This page records a search for the pressure that brings the band gap of SiO2 (rutile) to 6.271 eV (tolerance 0.020 eV), using r2SCAN as implemented in Quantum ESPRESSO. Structural relaxation was carried out beforehand with PBEsol, and the resulting structures were used without further change. Calculations are available only at 0, 2, 4 and 8 GPa.

The first run, at 0 GPa, gives 6.058 eV. The value from the first run, taken at an end of the range, was too low. Since the search cannot go further in that direction, it proceeds to 2 GPa, where the value is 6.168 eV. According to a straight line through the last two values, the target should be met at roughly 3.9 GPa. The run at 4 GPa, the nearest setting available, gives 6.276 eV. As this lies within the tolerance around the target value, 6.271 eV, the search stops here after three runs.